We want to find, among 13 crystals of three elements, a crystal with a Debye temperature of 320.1 K, allowing 20.0 K either way. The Debye temperature is calculated for one candidate after another with PBE in the unnamed code. From earlier calculations, we already know the mean nearest-neighbour distance of each candidate. They are listed here.

```
candidate	structure	mean nearest-neighbour distance (Å)
AlGa5N6	Cm	1.95
Zn2RhRu	Heusler	2.62
Ti6AgAu	Fm-3m	2.89
InAlSb2	R3m	2.74
SnSeS	Imma	2.66
Al3As2P	Imm2	2.42
MgZnO2	P3m1	2.00
Y2ZnPt	P4/mmm	3.05
Mg3CuO4	P2/m	2.11
ZnSiP2	I-42d	2.30
Zr4SeS7	R3m	2.58
TiAlRu2	Heusler	2.64
MgCo2O4	Pmmn	1.93
```

A useful pattern from earlier results: among crystals of three elements, a larger mean nearest-neighbour distance mostly comes with a lower Debye temperature. We will use this as a guide.

Our first calculation is for SnSeS, with a result of 235.4 K.

We are below the target, so we go to Al3As2P, whose mean nearest-neighbour distance of 2.42 Å is smaller. This gives 424.1 K.

From a linear estimate through the last two points, the target lay near a mean nearest-neighbour distance of 2.55 Å. The nearest candidate left was Zr4SeS7, with 2.58 Å. Its result was 298.3 K.

The search is now finished, and it has not found the crystal we were after. From the rule behind the search and the values computed so far, the mean nearest-neighbour distance should fall between 2.42 Å and 2.58 Å. Checking the remaining candidates shows that none of them is in this range. The nearest result came from Zr4SeS7, at 298.3 K.